Strain normal to the plane of ZrO2 (P2_1/c) as a function of biaxial strain in the (010) plane

Sought: the biaxial strain in the (010) plane that gives ZrO2 (P2_1/c) a strain normal to the plane of -1.51 %, within 0.10 %. All runs were made with rigid-ion Morse in LAMMPS. No settings other than -1.6, -0.8, +0.8 and +1.6 % were considered in the calculations.

At -1.6 %, the first run yields 1.11 %. The next run used -0.8 %, which gave 0.56 %. This setting was chosen on the side indicated by physics, since a crystal that is stretched in a plane usually gets thinner across it and the preceding value was too high. A linear estimate through the last two results gives about +2.21 %. The closest available setting, +1.6 %, is used next and yields -1.47 %. This value lies within the tolerance, so the search was concluded after three runs.